The goal is a minimum direct gap of 2.103 eV for Rb2Se (antifluorite), within 0.004 eV, by adjusting the biaxial strain in the (001) plane. The runs below were done with WC in Elk. Before these calculations, the structures had been relaxed with a different method, r2SCAN. Of all the settings one might want, only -0.75, 0, +0.75 and +1.5 % can actually be computed.

I started at 0 %, which gives 2.135 eV.
This is too high. One run does not show which direction to move in, so the second run is at +1.5 %, giving 2.068 eV.
The linear estimate from the last two runs is about +0.72 %. The nearest setting I can use is +0.75 %, and it gives 2.101 eV.
That is within tolerance of the target, so the search stops here.